### Finding a wanted change in volume per atom among hydrogen-doped crystals that contain nitrogen

Which of 11 hydrogen-doped crystals that contain nitrogen has a change in volume per atom of −0.34 %, within 0.01 %? You calculate the change in volume per atom for one candidate at a time with r2SCAN in VASP. The following table shows, for each candidate, the distance to the site's neighbours that earlier calculations report.

<table>
<tr><th>candidate</th><th>crystal structure</th><th>defect</th><th>mean distance to neighbours (Å)</th></tr>
<tr><td>TaNb2N3</td><td>Cmcm</td><td>H-doped, cell of 24 atoms</td><td>2.20</td></tr>
<tr><td>Hf2CN</td><td>P2/m</td><td>H-doped, cell of 24 atoms</td><td>2.34</td></tr>
<tr><td>ZrN</td><td>rock salt</td><td>H-doped, cell of 32 atoms</td><td>2.28</td></tr>
<tr><td>ZrHfN2</td><td>P4/mmm</td><td>H-doped, cell of 32 atoms</td><td>2.25</td></tr>
<tr><td>MoN</td><td>P6_3/mmc</td><td>H-doped, cell of 32 atoms</td><td>2.16</td></tr>
<tr><td>Zr2HfN3</td><td>I4/mmm</td><td>H-doped, cell of 30 atoms</td><td>2.27</td></tr>
<tr><td>Zr2HfCN2</td><td>P3m1</td><td>H-doped, cell of 24 atoms</td><td>2.35</td></tr>
<tr><td>Zr2Ti2CN3</td><td>R-3m</td><td>H-doped, cell of 32 atoms</td><td>2.28</td></tr>
<tr><td>TiN</td><td>rock salt</td><td>H-doped, cell of 32 atoms</td><td>2.15</td></tr>
<tr><td>Ta2CN</td><td>Pmma</td><td>H-doped, cell of 32 atoms</td><td>2.32</td></tr>
<tr><td>ZrHf2N2</td><td>R3m</td><td>H-doped, cell of 35 atoms</td><td>2.33</td></tr>
</table>

Past results for hydrogen-doped crystals that contain nitrogen guide the search. In these crystals a larger distance to the site's neighbours mostly means a larger change in volume per atom.

You start with H-doped Zr2HfCN2, which gives 0.04 %.

The result lies above the target. You move to a smaller distance to the site's neighbours and pick H-doped MoN (2.16 Å), which yields −0.34 %.

That matches the target of −0.34 %, and the search ends after two runs.